# Target maximum zone-centre phonon frequency without LO shift in crystals of two elements

The task is to identify which of 12 crystals of two elements has a maximum zone-centre phonon frequency without LO shift within 20.0 cm⁻¹ of 308.7 cm⁻¹, calculating the maximum zone-centre phonon frequency without LO shift with RPBE in VASP 6.6.1 for one candidate at a time.

Values of volume per atom from earlier calculations are available for all candidates and are shown in the following table.

| candidate | volume per atom (Å³) |
|---|---|
| ZnAu (CsCl type) | 16.7 |
| TaB (rock salt) | 12.3 |
| CaCd (CsCl type) | 30.2 |
| Ga2Pt (antifluorite) | 18.6 |
| HfSi (Cmmm) | 18.1 |
| PdTe2 (CdI2 type) | 26.3 |
| GaAs (wurtzite) | 24.4 |
| AlIr (CsCl type) | 13.9 |
| GaN (wurtzite) | 12.0 |
| SiC3 (P-4m2) | 8.2 |
| HfGe (zinc blende) | 29.1 |
| Pt2Si (I4/mmm) | 16.0 |

Within crystals of two elements, earlier results link a larger volume per atom to a lower maximum zone-centre phonon frequency without LO shift in most cases. Candidates are chosen with this in mind. For TaB, the first candidate, the maximum zone-centre phonon frequency without LO shift comes out at 573.0 cm⁻¹. To bring the value down, Ga2Pt is chosen for its larger volume per atom of 18.6 Å³. It yields 155.1 cm⁻¹. The last two results, on a straight line, place the target near a volume per atom of 16.3 Å³. We take Pt2Si, the closest of the rest at 16.0 Å³, and obtain 313.9 cm⁻¹. This is the crystal the search was looking for.